This section finds the share of S replaced by Te that gives MoSeS (single layer) a band gap of 1.51 eV, within 0.02 eV. All runs used r2SCAN as implemented in GPAW 26.7.0. Only 0, 25, 50, 75 and 100 % are available as settings for the runs.

The first run, at 0 %, gives 1.60 eV. An extreme setting was tried first. It gave a value that was too high, which left settings on one side only. The second run, with 50 %, gave 1.44 eV. From a straight line through the last two results, the target lies at about 28 %. At 25 %, the closest setting, the value is 1.50 eV. The target was 1.51 eV, and this result is within the tolerance. The search ended after three runs.